Take Lu2O3 (P-3m1). We change its biaxial strain in the (0001) plane until the mean nearest-neighbour distance is 2.2058 Å, within 0.0020 Å. The calculations are PBEsol, done in VASP 6.6.1. Nothing between the listed points is computed. The available settings are -1.5, -0.75, 0, +0.75 and +1.5 %.

The search begins at -1.5 %, which gives 2.1952 Å.

The value came out too low. What we know is that stretching a crystal usually moves its atoms apart. So -0.75 % is the sensible next step. It gives 2.2050 Å.

That is close enough to the target. The search took two runs.